The question here is at which strain along [0001] under uniaxial stress the mean nearest-neighbour distance of ZrSiC2 (P6_3mc) reaches 1.9649 Å, within 0.0006 Å, and we answer it with PBEsol calculations in VASP. The settings open to us are -1, -0.5, 0, +0.5 and +1 %, and no runs are possible in between.

The first run, at 0 %, gives 1.9711 Å.

Our current value is too high. Physics points the way here: stretching a crystal usually moves its atoms apart. Following that, we moved to -1 % and obtained 1.9652 Å. This meets the tolerance, and the search is finished.